At which share of S replaced by O does the Debye temperature of BaS (rock salt) come to 261.7 K, within 2.0 K? Calculations with PBEsol in VASP 6.6.1 give the answer. Calculations are available only at the following settings: 0, 25, 50, 75 and 100 %.

The first run, at 50 %, gives 272.9 K.

This value is too high. With only one run we cannot tell in which direction to move, so we try 75 % next and get 285.6 K.

A straight line through the last two runs reaches the target at about 28 %. The nearest setting available is 25 %, which gives 262.5 K.

The result lies within the tolerance, and no further runs are needed.

The following table gathers the runs discussed above and keeps the order in which they were made.

```
share replaced (%)  elastic Debye temperature (K)
50                                          272.9
75                                          285.6
25                                          262.5
```